Determination of the biaxial strain in the (0001) plane at which ZrTaNb4N6 (P3m1) attains a given mean nearest-neighbour distance

For ZrTaNb4N6 (P3m1), the mean nearest-neighbour distance depends on the biaxial strain in the (0001) plane. The aim is to find the setting that gives 2.198 Å within a tolerance of 0.001 Å, and PBEsol calculations in Quantum ESPRESSO are used for this. It is assumed that runs are possible at -1.5, -0.75, 0, +0.75 and +1.5 % and at no other settings.

The search is begun at 0 %, where 2.191 Å is found.

The next setting is fixed by the observation that stretching a crystal usually moves its atoms apart. As the present value is too low, the run is made at +1.5 %. It gives 2.205 Å.

The linear estimate from the last two runs is about +0.75 %. Since +0.75 % is the nearest available setting, it is chosen, and it gives 2.198 Å.

Since this lies within the tolerance, no further run is needed.